**Reaching a set band gap in SnSeS (P3m1) by changing the number of layers**

For SnSeS (P3m1), which number of layers brings the band gap to 0.470 eV, within 0.020 eV? We calculate it with vdW-DF2, using SIESTA. The crystal structures were relaxed beforehand with PBE+D3(BJ), a different method from the one used here. The available runs are at 1, 2, 3 and 5 layers only.

The first run, at 3 layers, gives 0.734 eV. Too high, and with a single point the direction is unclear. A second run at 5 layers gives 0.468 eV. That is inside the tolerance. No further runs are needed.